### Locating a target volume per atom for CaNb2O6 (Pbcn) by varying the biaxial strain in the (001) plane

The question is at which biaxial strain in the (001) plane the volume per atom of CaNb2O6 (Pbcn) reaches 12.21 Å³, to within 0.02 Å³. Calculations with VASP 6.6.1 at the LDA level are used to answer it. Calculations are, however, available only at -0.75, 0, +0.75 and +1.5 %, so the answer must be drawn from these settings alone.

Starting at 0 %, one obtains 11.99 Å³. It is known that stretching a crystal usually gives it more volume. As the result obtained so far is too low, the search moves accordingly to +1.5 %, where the value is 12.21 Å³. The result lies within the tolerance, so no further runs are needed.